Using PBEsol in VASP 6.6.1, runs at several settings of biaxial strain in the (0001) plane are made until the band gap of SnC (P6_3mc) lies within 0.020 eV of 0.859 eV. Results can be obtained for 0, +1.2, +2.4 and +3.6 %, and for no other settings.

At +3.6 %, the first run gives 0.424 eV.
Result of the first run: too low, at an extreme setting. That leaves the settings on one side only. Next: +2.4 %, which gives 0.591 eV.
Drawing a straight line through the last two results puts the target at about +0.5 %, so 0 % is run next and gives 0.871 eV.
That result is close enough to the target of 0.859 eV, and the search stops after three runs.